The question here is what biaxial strain in the (0001) plane brings the volume per atom of AlGa2N3 (P3m1) to 11.643 Å³, to within 0.030 Å³. Calculations with MACE-MPA-0+D3(BJ) in MACE answer it. The settings we could run are 0, +1, +2 and +3 %. Nothing in between was computed.

The first calculation, at 0 %, gives 11.073 Å³. The value so far is too low. Since stretching a crystal usually gives it more volume, the next run goes to +2 %, which gives 11.442 Å³. A linear estimate gives about +3.1 %. The closest available setting is +3 %, with 11.628 Å³. That is within the tolerance, so the search stops here.

Here are all the runs described above, in the order they were made.

| strain (%) | volume per atom (Å³) |
|---|---|
| 0 | 11.073 |
| 2 | 11.442 |
| 3 | 11.628 |